This section asks one question. What biaxial strain in its plane gives Mg4I5Br3 (single layer) a film height of 3.34 Å, within 0.01 Å? Runs with PBE in GPAW settle it. The available settings are 0, +1.5, +3 and +4.5 %. No others can be used.

A first run at 0 % gives 3.47 Å. The search started from an extreme setting. That run gave a value that was too high. All remaining settings therefore lie on one side. The next choice was +3 %, which gave 3.38 Å. A straight line through the last two runs reaches the target at about +4.3 %. The nearest available setting is +4.5 %. It gives 3.34 Å. The value falls within the tolerance. The search took three runs in all.

The table shows the full set of runs in their original order.

| strain (%) | height (Å) |
|---|---|
| 0 | 3.47 |
| 3 | 3.38 |
| 4.5 | 3.34 |